To find the biaxial strain in the (001) plane at which SrNbCrPbO6 (F-43m) has a band gap of 0.474 eV (within 0.010 eV), I ran PBE calculations in Quantum ESPRESSO 7.5. Calculations can only be done at -2.25, -1.5, -0.75 and 0 %.

A first calculation at 0 % returns 0.739 eV. The first result, taken at the outermost setting, exceeded the target. The search can only move one way from there, so -1.5 % followed, giving 0.562 eV. A linear estimate from the last two points puts the target near -2.25 %. The closest setting that can be run is -2.25 %, and it gives 0.472 eV. This is close enough to 0.474 eV, and the search ends after three runs.